**Selecting one of the crystals that contain magnesium by its band gap**

This experiment searches 13 crystals that contain magnesium for a band gap of 0.5 eV, with a tolerance of 0.1 eV. The band gap of each candidate is obtained separately with PBEsol+D3(BJ) in GPAW. Before these calculations, all structures were relaxed with PBE. Known mean atomic mass of the candidates:

| candidate | structure | mean atomic mass (u) |
|---|---|---|
| MgCuSbBr | P4/mmm | 72 |
| Ba3Mg2ZnB3O9F3 | R3 | 36 |
| Mg2PbO4 | spinel | 46 |
| MgSiP2 | Pna2_1 | 29 |
| MgZnSeS | P3m1 | 50 |
| MgCuBiBr | P4/mmm | 94 |
| MgZn2CdTeS3 | Pmm2 | 61 |
| MgSiAs2 | Pna2_1 | 51 |
| MgZn2CdS4 | Pm | 49 |
| MgZnGe2O6 | R3 | 33 |
| Mg2SiSnO6 | Cm | 29 |
| MgAl4SnO8 | F-43m | 27 |
| Mg2Al2O5 | P-1 | 20 |

Within crystals that contain magnesium, the mean atomic mass and the band gap have so far tended to move in opposite directions, those with a higher mean atomic mass mostly having a smaller band gap. This informs the selection.

The calculation of MgCuBiBr, as first candidate, yields 0.0 eV. This is too low, so a crystal with a lower mean atomic mass is taken next: MgCuSbBr, with 72 u. It gives 0.0 eV. Since the value lies below the target, MgZn2CdTeS3 is chosen for its lower mean atomic mass of 61 u. Its result is 0.5 eV. The crystal sought has thus been found, and the search is complete.